# Tuning the density of GaIn5P6 (P3m1) by biaxial strain in the (0001) plane

GaIn5P6 (P3m1): which biaxial strain in the (0001) plane gives a density of 4.56 g/cm³, to within 0.01 g/cm³? Calculations with r2SCAN in VASP should answer this. The available settings are -2, -1, 0, +1 and +2 %. No runs are possible between or beyond them.

The first calculation, at +2 %, comes out at 4.49 g/cm³. As the value is too low and stretching a crystal usually lowers its density, the search moves to 0 %. This gives 4.63 g/cm³. The last two runs, joined by a straight line, meet the target at roughly +1.0 %. Using +1 %, the nearest available, gives 4.56 g/cm³. This is close enough to 4.56 g/cm³, so the search ends here, after three runs.